Target: a volume per atom of 11.206 Å³ for HfTa3NbC5 (Imm2), within 0.020 Å³. The setting varied is biaxial strain in the (001) plane, and each run is carried out with PBE in VASP 6.6.1. Calculations can be carried out only at -1.5, -0.75, 0, +0.75 and +1.5 %, so any answer is restricted to these settings.

At 0 %, the initial run yields 11.459 Å³. Because stretching a crystal usually gives it more volume and the current value is too high, the workflow selects −1.5 % as the next setting. It returns 11.216 Å³. This meets the target of 11.206 Å³ within the tolerance, which concludes the search.